Worked example: a target formation energy among crystals of three elements

Task: search 11 crystals of three elements for a formation energy of −2.57 eV/atom within 0.10 eV/atom, running LDA in VASP 6.6.1 for one candidate at a time. For each candidate, the mean atomic mass is given:

| candidate | structure | mean atomic mass (u) |
|---|---|---|
| CdSiAs2 | P3m1 | 72.6 |
| GaIn2P3 | Imm2 | 65.4 |
| GePbO4 | Pmn2_1 | 57.3 |
| RbW2O6 | Fd-3m | 61.0 |
| NaTaO3 | P4/mbm | 50.4 |
| SiGeO4 | Pmn2_1 | 27.5 |
| GeBi2Te4 | I-4m2 | 143.0 |
| PbZrO3 | cubic perovskite | 69.3 |
| Zr2HfFe | P4/mmm | 104.2 |
| Ti3WN4 | P-3m1 | 47.9 |
| Sc2CdS4 | Ama2 | 47.2 |

Guide: in earlier results for crystals of three elements, the formation energy is mostly higher where the mean atomic mass is higher.

The first candidate is Ti3WN4, with a formation energy of −1.60 eV/atom.

Since the value is too high, SiGeO4 follows, its mean atomic mass being lower at 27.5 u. It yields −2.60 eV/atom.

The search ends here: this crystal is the one sought, after two runs.